### Locating the biaxial strain in the (001) plane at which MgZnO2 (P4/mmm) reached the desired volume per atom

In this section, the biaxial strain in the (001) plane was sought at which the volume per atom of MgZnO2 (P4/mmm) reached 9.484 Å³ to within 0.010 Å³. The runs were made with LDA in CP2K. Calculations could be performed at -0.75, 0, +0.75 and +1.5 %, and at these settings alone.

The value obtained in the first run, at 0 %, was 9.398 Å³.

So far the result had been too low. It is known that stretching a crystal usually gives it more volume. The search therefore moved to +0.75 %, and this gave 9.480 Å³. This lay within the tolerance of the target, and the search ended there after two runs.